Dependence of the lattice parameter a of Cd4SiSnO8 (P2/m) on the pressure and search for a target value

The aim is to identify the pressure for which the lattice parameter a of Cd4SiSnO8 (P2/m) equals 5.5322 Å to within 0.0020 Å. This is addressed by calculations with VASP 6.6.1 at the r2SCAN level. Runs are possible at 0, 1.5, 3, 4.5 and 6 GPa only, and no other settings were considered.

At 0 GPa, a value of 5.5540 Å is obtained. It is known that pressure usually shortens the lattice parameters. With the value so far too high, 1.5 GPa was therefore calculated next, giving 5.5423 Å. A linear estimate from the last two runs places the target at about 2.8 GPa. The calculation is therefore performed at 3 GPa, the closest available setting, and yields 5.5316 Å. This result meets the target within the tolerance. The search was accordingly concluded, three runs having been made in all.